We want the biaxial strain in the (001) plane at which the mean nearest-neighbour distance of Zn2SiGeN4 (Pc) comes to 1.8625 Å, give or take 0.0010 Å. Calculations with MACE-MPA-0 in MACE should tell us. Keep in mind that the calculations can only be done at -2, -1, 0, +1 and +2 %.

Our first run is at -1 %. It comes out at 1.8452 Å.

So far the result is too low. We know that stretching a crystal usually moves its atoms apart, so that points to 0 % as the next setting. It gives 1.8512 Å.

A linear estimate from the last two points puts the target near +1.9 %, so we run the closest setting, +2 %, and get 1.8621 Å.

The search ends here, since this is within the tolerance. Total: three runs.